At what biaxial strain in the (0001) plane does InN (wurtzite) reach a volume per atom of 15.21 Å³, to within 0.04 Å³? Calculations with PBEsol in VASP 6.6.1 answer this. We can run calculations at -1.5, 0, +1.5 and +3 % and at no other settings.

Starting at 0 %, the result is 15.50 Å³.

As stretching a crystal usually gives it more volume, and the result so far is too high, -1.5 % is tried next. It yields 15.21 Å³. This meets the target of 15.21 Å³ within the tolerance, so no further runs are needed.